Our task is to find, among 9 crystals that contain bromine, a crystal with a minimum direct gap of 4.5 eV, within 0.1 eV. Each candidate is calculated in turn with LAK, using VASP. All crystal structures had first been relaxed with PBE, and the calculations were then carried out on those structures.

To steer the search we use the mean atomic mass, which is already known for every candidate, as shown in the table below.

\begin{tabular}{lrr}
\hline
candidate & structure & mean atomic mass (u) \\
\hline
CsBaBr2Cl & P4/mmm & 93 \\
KAgBr2 & P-3m1 & 77 \\
KHgBr3 & R3c & 96 \\
Cs2Ba2Br3Cl3 & P-4m2 & 89 \\
CsAu2Br3 & Cmcm & 128 \\
KBr & rock salt & 60 \\
LiInBr2 & P4/mmm & 70 \\
RbAu2Br3 & Cmcm & 120 \\
Cs2ZnSnBr6 & I4/m & 93 \\
\hline
\end{tabular}

For crystals that contain bromine, earlier results suggest that the mean atomic mass and the minimum direct gap tend to move in opposite directions: a higher mean atomic mass mostly comes with a smaller minimum direct gap. This helps us choose among the candidates. We start with CsAu2Br3, whose minimum direct gap comes out as 1.9 eV. As the last result is too low, we pick Cs2Ba2Br3Cl3, whose mean atomic mass of 89 u is lower, and find 4.5 eV. The result lies close enough to the target of 4.5 eV, and this crystal is therefore the one sought.